### The pressure at which Al2AsP (Cm) reaches a given mean nearest-neighbour distance

To find the pressure at which Al2AsP (Cm) has a mean nearest-neighbour distance of 2.340 Å (within 0.003 Å), calculations were run with PBEsol using VASP 6.6.1. Within this data set, results can only be looked up at 0, 1.5, 3 and 6 GPa.

At 0 GPa, the first calculation gives 2.392 Å.

Because pressure usually brings the atoms closer together, a value that is too high tells us which side to search next. The next setting is 1.5 GPa, with a result of 2.378 Å.

Drawing a straight line through the last two results puts the target near 5.6 GPa. The closest setting that can be used is 6 GPa, and it gives 2.341 Å.

That lies close enough to the target of 2.340 Å, so no further runs are needed.